A search of crystals of space group P-42m for a chosen elastic constant C33

Calculations with SevenNet-l3i5 in SevenNet 0.13.0 are used, one candidate at a time, to find which of 9 crystals of space group P-42m reaches an elastic constant C33 of 117.3 GPa, allowing 5.0 GPa.

Values of the formation energy from earlier calculations are available for all candidates and are shown below.

| candidate | formation energy (eV/atom) |
|---|---|
| TaCuAg2Te4 | -0.2677 |
| HfNb3O8 | -2.5903 |
| ScAlGa2N4 | -0.9629 |
| Si6SnPb | 0.2593 |
| Si6SnC | 0.1994 |
| Al2GaAsN4 | -0.5231 |
| Zr2HfGeSe8 | -0.8764 |
| Ga2InSbN4 | 0.0067 |
| Zr2HfGeS8 | -1.0425 |

For crystals of space group P-42m, earlier calculations indicate that where the formation energy is higher, the elastic constant C33 is mostly lower. This trend steers the search.

The first candidate is ScAlGa2N4, with a calculated elastic constant C33 of 210.5 GPa.

The value is too high, which points to a higher formation energy. The next choice, Si6SnPb at 0.2593 eV/atom, yields 79.0 GPa.

A straight line through the last two results puts the target at a formation energy of about -0.0967 eV/atom. Of the candidates left, Ga2InSbN4 comes nearest, at 0.0067 eV/atom, and gives 203.2 GPa.

A linear estimate through the previous two points places the target at a formation energy near 0.1814 eV/atom. Of the untried candidates, Si6SnC with 0.1994 eV/atom lies closest and comes out at 119.2 GPa.

With this the result falls inside the tolerance, which identifies the crystal that was looked for.